# Locating the biaxial strain in the (010) plane at which In4AsP3 (Cm) reaches a target mean nearest-neighbour distance

The question is which biaxial strain in the (010) plane brings the mean nearest-neighbour distance of In4AsP3 (Cm) to 2.591 Å, within 0.001 Å. Calculations with GFN1-xTB in tblite 0.8.0 answer it. The available settings are limited to -1, -0.5, 0, +0.5 and +1 %.

First run, at 0 %: 2.586 Å.

Current result: too low. Because stretching a crystal usually moves its atoms apart, the search moves to +0.5 %. Result: 2.591 Å. The target is 2.591 Å, and this result is within tolerance. The search ends after two runs.